For Y2SiGeO7 (Cm) we ask which biaxial strain in the (010) plane gives an in-plane stress of -1.896 GPa within 0.200 GPa. The answer comes from a series of SevenNet-l3i5 calculations carried out in SevenNet. Keep in mind that runs are possible only at -1, -0.5, +0.5 and +1 %.

The starting run at +1 % comes out at 2.019 GPa. The value so far is too high. Since more stretching needs more tensile stress, the next run uses -0.5 %, which gives -1.011 GPa. From the last two runs, a straight line suggests -0.94 %. We take the nearest available setting, -1 %, and obtain -2.012 GPa. Since this lies within the tolerance, we stop here.